Among 8 cadmium-doped crystals, the one with a substitution energy of 1.05 eV, within 0.20 eV, is sought. The substitution energy is calculated for one candidate at a time with HSE06 in the unnamed code. Earlier calculations provide the distance to the site's neighbours of every candidate, as summarised in the table below.

| candidate | crystal structure | defect | mean distance to neighbours (Å) |
|---|---|---|---|
| AlAgTe2 | I-42d | Cd-doped, cell of 32 atoms | 2.81 |
| In2Pt | antifluorite | Cd-doped, cell of 24 atoms | 2.81 |
| Ca2SnO4 | Pbam | Cd-doped, cell of 28 atoms | 2.21 |
| Ti3In | P6_3/mmc | Cd-doped, cell of 24 atoms | 2.93 |
| NbN | WC type | Cd-doped, cell of 36 atoms | 2.37 |
| Nb2GaC | P6_3/mmc | Cd-doped, cell of 32 atoms | 3.02 |
| AlCo | CsCl type | Cd-doped, cell of 32 atoms | 2.53 |
| NbAl3 | I4/mmm | Cd-doped, cell of 36 atoms | 2.86 |

In earlier results for cadmium-doped crystals, the distance to the site's neighbours and the substitution energy mostly change in opposite directions. This relation, limited to cadmium-doped crystals, served as a guide in the search.

The first candidate is Cd-doped NbN, for which a substitution energy of 6.02 eV is obtained. With the result above the target, Cd-doped Nb2GaC is selected next for its larger distance to the site's neighbours of 3.02 Å. This yields 1.13 eV. As this value lies within the tolerance of the target, the search among the crystals was concluded with this candidate.